MACE-MPA-0 calculations in MACE locate the biaxial strain in the (001) plane that gives Cd2SeS (Pmn2_1) a volume per atom of 28.312 Å³, within 0.009 Å³. We can run calculations only at 0, +0.5, +1 and +1.5 %.

The first run, at 0 %, gives 28.186 Å³. The current result is too low, and stretching a crystal usually gives it more volume. The search therefore tries +0.5 % next and obtains 28.254 Å³. A linear estimate from the last two results points to roughly +0.93 %, so the next run goes to +1 %, the closest available setting, and returns 28.316 Å³. That result meets the tolerance, and the search ends after three runs.